### A wanted volume per atom for NiPtGe2 (Pmc2_1): finding the right biaxial strain in the (001) plane

At which biaxial strain in the (001) plane does the volume per atom of NiPtGe2 (Pmc2_1) come to 15.463 Å³, within 0.030 Å³? This is found out here by a series of calculations with MACE-MPA-0, carried out in MACE 0.3.16. Calculations can be run only at the following settings: 0, +1.2, +2.4 and +3.6 %.

First, the calculation is run at 0 %, giving 15.299 Å³.

So far the result is too low. It is known that stretching a crystal usually gives it more volume. Accordingly, +2.4 % is tried next, and 15.660 Å³ is obtained.

The next setting is found with a straight line through the last two runs, which meets the target at about +1.1 %. At +1.2 %, the nearest setting available, a value of 15.472 Å³ is obtained.

The difference from the target, 15.463 Å³, is now within the tolerance, so the search can be ended.

The table below summarises the runs described above, listed in the order in which they were performed.

<table>
<tr><th>strain (%)</th><th>volume per atom (Å³)</th></tr>
<tr><td>0</td><td>15.299</td></tr>
<tr><td>2.4</td><td>15.660</td></tr>
<tr><td>1.2</td><td>15.472</td></tr>
</table>